Which of 11 films with (110) faces has a work function of 4.41 eV, within 0.04 eV? To answer this, we calculate the work function of one candidate after another with PBEsol in VASP.

The table below lists the mean nearest-neighbour distance of the candidates, as obtained in earlier calculations.

```
candidate,crystal structure,film,mean nearest-neighbour distance (Å)
SrB6(110),Pm-3m,14.8 Å,1.8767
FeNi(110),P4/mmm,5.3 Å,2.4421
TaVRu2(110),P4/mmm,6.2 Å,2.5643
MgSc(110),CsCl type,12.6 Å,3.0464
AlCu(110),P4/mmm,6.0 Å,2.5522
ZrHfSi2(110),P4/mmm,13.3 Å,2.6299
HfCo(110),CsCl type,6.6 Å,2.6043
Co3Pd2(110),I4/mmm,5.5 Å,2.4468
MnCoNi2B2(110),Fmm2,5.4 Å,2.0101
CoAg(110),P4/nmm,3.9 Å,2.4446
CeS(110),rock salt,5.9 Å,2.7402
```

For films with (110) faces, earlier results indicate that the work function is mostly smaller where the mean nearest-neighbour distance is larger. The choice of candidate is guided accordingly.

The first calculation, for Co3Pd2(110), yields a work function of 4.88 eV. The result exceeds the target. We therefore turn to ZrHfSi2(110), whose mean nearest-neighbour distance is larger at 2.6299 Å, and obtain 4.54 eV. Joining the last two results by a straight line, we expect the target at a mean nearest-neighbour distance of roughly 2.6999 Å. Among the candidates left, CeS(110) (2.7402 Å) is nearest, and its result is 2.51 eV. With these results in hand, the search ends without a match. Taken together with the rule that guided the search, the evidence places the wanted crystal's mean nearest-neighbour distance between 2.6299 Å and 2.7402 Å, yet none of the untried candidates falls in that interval. The closest value found was that of ZrHfSi2(110), at 4.54 eV.